Screening crystals of three elements by band gap

PBE0@PBE calculations in GPAW 26.7.0 are run on 9 crystals of three elements, one at a time, until one shows a band gap of 6.34 eV within 0.10 eV. The calculations start from structures that had already been relaxed with r2SCAN.

The candidates and their known mean atomic masses:

```
candidate            mean atomic mass (u)
K3TaO8 (I-42m)                         36
NaNO2 (Imm2)                           17
Li2ICl (P4/mmm)                        44
AgAsO3 (R3m)                           46
Zr7As4O8 (P-1)                         56
Si3GeO8 (P1)                           24
ZrSO (half-Heusler)                    46
HfSiO4 (I4_1md)                        45
Na3YCl6 (Fm-3m)                        37
```

Earlier calculations on crystals of three elements show mean atomic masses and band gaps mostly moving in opposite directions: a higher mean atomic mass tends to come with a smaller band gap. The search relies on this. The first calculation, for HfSiO4, gives a band gap of 6.04 eV. The result lies below the target. A crystal with a lower mean atomic mass comes next, Na3YCl6 (37 u), and gives 5.92 eV. The rule of thumb fails for Na3YCl6, whose result is further from the target. Since the mean atomic mass does not tell the whole story, the search continues. To raise the value, the next choice has a lower mean atomic mass: K3TaO8, with 36 u, giving 6.32 eV. The result meets the target, so this crystal ends the search.